This section asks which of 9 crystals of space group R-3m reaches a Young's modulus of 102 GPa, to within 20 GPa. Candidates are calculated one by one with MACE-MPA-0 in MACE.

Earlier calculations provide the volume per atom of the candidates. The following table summarises them.

| candidate | volume per atom (Å³) |
|---|---|
| HfSi5N8 | 9.300 |
| Zr5C2N3 | 12.531 |
| Mg3ZnSn2O8 | 11.703 |
| Mg3ZnSi2O8 | 9.858 |
| TiTaGe2 | 17.305 |
| Hf5C4N | 12.368 |
| Mg3ZnGe2O8 | 10.611 |
| NbAlC2 | 10.763 |
| Cs4VBiCl12 | 36.087 |

Within crystals of space group R-3m, earlier results show a trend. Those whose volume per atom is larger mostly have a Young's modulus that is lower. This trend guides which candidate is taken next.

HfSi5N8 is calculated first. The result is 485 GPa. Since the result is too high, Cs4VBiCl12 is chosen next for its larger volume per atom of 36.087 Å³. It yields 10 GPa. Being below the target, this calls for a candidate with a smaller volume per atom. Zr5C2N3, at 12.531 Å³, gives 414 GPa. The result is above the target. The next candidate, TiTaGe2, has a larger volume per atom of 17.305 Å³ and gives 159 GPa. The four runs did not yield a crystal that meets the target of 102 GPa. On the basis of the results and the search rule, such a crystal would have a volume per atom between 17.305 Å³ and 36.087 Å³. There is no remaining candidate in that range. The closest value obtained was 159 GPa, for TiTaGe2.